Pressure as a means of setting the density of CuAgCl2 (R-3m)

This entry records the search for the pressure at which the density of CuAgCl2 (R-3m) reaches 6.75 g/cm³, within 0.05 g/cm³. Each run is a PBEsol calculation performed in the unnamed code. Calculations are available only at the following settings: 0, 4, 8, 12 and 16 GPa.

A first calculation at 0 GPa returns 5.67 g/cm³. So far the result is too low. It is known that pressure raises the density. The search therefore moves to 8 GPa, which yields 6.27 g/cm³.

A linear estimate based on the last two results places the target near 14.4 GPa. The closest setting that can be used is 16 GPa, and it yields 6.73 g/cm³. This value meets the target of 6.75 g/cm³ within the tolerance, which concludes the search.